**A target minimum optical phonon frequency among crystals of the Cu3Au type that contain copper**

So here's the problem: of 13 crystals of the Cu3Au type that contain copper, which one has a minimum optical phonon frequency of 175 cm⁻¹, to within 2 cm⁻¹? We'll compute the minimum optical phonon frequency one candidate at a time, with MACE-MPA-0 in MACE. From earlier calculations, we already know the volume per atom of each candidate:

| candidate | volume per atom (Å³) |
|---|---|
| Cu3Ag | 13.58 |
| MnCu3 | 12.70 |
| TaCu3 | 13.95 |
| Ni3Cu | 11.19 |
| Cu3Pd | 12.92 |
| Cu3Pt | 12.98 |
| Cu3Au | 13.60 |
| GaCu3 | 12.67 |
| Ti3Cu | 15.59 |
| FeCu3 | 12.22 |
| Cu3Si | 12.03 |
| InCu3 | 14.41 |
| Al3Cu | 14.99 |

The choice is guided by earlier results for crystals of the Cu3Au type that contain copper, in which a larger volume per atom mostly came with a lower minimum optical phonon frequency. Let's begin with InCu3. Its minimum optical phonon frequency is 96 cm⁻¹. The result is below the target, so we pick a crystal with a smaller volume per atom, namely Cu3Si at 12.03 Å³, and get 131 cm⁻¹. Too low. We go to a smaller volume per atom and take Ni3Cu, whose volume per atom is 11.19 Å³. That gives 176 cm⁻¹. So this crystal is the match, and the search ends after three runs.